# Screening crystals that contain tungsten for a given mean nearest-neighbour distance

Among 9 crystals that contain tungsten, one with a mean nearest-neighbour distance of 2.5999 Å, within 0.0400 Å, is sought. Calculations use PET-OMat-S in UPET, for one candidate at a time.

Each candidate is listed below with its known mean atomic mass.

| candidate | structure | mean atomic mass (u) |
|---|---|---|
| Zr2TaWN2 | P4mm | 95.88 |
| Co5RuW2 | Amm2 | 95.43 |
| W3MoO12 | Cm | 52.47 |
| NbW3 | R-3m | 161.11 |
| Al5W2N7 | P-6m2 | 42.90 |
| WSiN2 | P3m1 | 59.98 |
| CrWMoC2 | R3m | 71.16 |
| CrW2O9 | P4/mmm | 46.97 |
| WMo2 | Fmmm | 125.25 |

In earlier results for crystals that contain tungsten, the mean atomic mass and the mean nearest-neighbour distance mostly rise together. A higher mean atomic mass thus points to a larger mean nearest-neighbour distance. This guides the choice.

The first candidate is NbW3. Its mean nearest-neighbour distance comes out at 2.7787 Å. This is too high. So a crystal with a lower mean atomic mass is next: WMo2, with a mean atomic mass of 125.25 u. It gives 2.7409 Å. The result is too high. We turn to a lower mean atomic mass and choose Zr2TaWN2 (95.88 u). It yields 2.2446 Å. The search aimed at 2.5999 Å. From the results and the guiding rule, the mean atomic mass of the wanted crystal should fall between 95.88 u and 125.25 u. No untried candidate lies there. The value for WMo2, 2.7409 Å, came closest. The search therefore ended without a result.